Out of 9 crystals of space group R3m that contain hydrogen, I looked for one with a band gap of 0.63 eV, within 0.07 eV. Each candidate was calculated in turn using r2SCAN in VASP. Earlier calculations give the volume per atom for every candidate, as shown in the following table.

| candidate | volume per atom (Å³) |
|---|---|
| YGe3H3O6 | 14.6 |
| SrAsH | 22.4 |
| BaAsH | 26.4 |
| BaPH | 24.8 |
| InGe3H3O6 | 14.3 |
| SrSbH | 26.7 |
| BaSbH | 30.8 |
| Li2HN | 8.2 |
| SrPH | 21.0 |

For crystals of space group R3m that contain hydrogen, earlier results suggest that a larger volume per atom usually goes with a smaller band gap. This trend helped to decide which candidate to try next.

The first candidate is SrPH, and its band gap comes out as 1.13 eV. Since the result is too high, I moved to BaAsH, whose volume per atom is larger at 26.4 Å³, and this gives 0.96 eV. As this is too high, a crystal with a larger volume per atom was needed, and BaSbH, at 30.8 Å³, gives 0.65 eV. As this falls within the tolerance, this crystal is the one sought, and no further crystals were examined.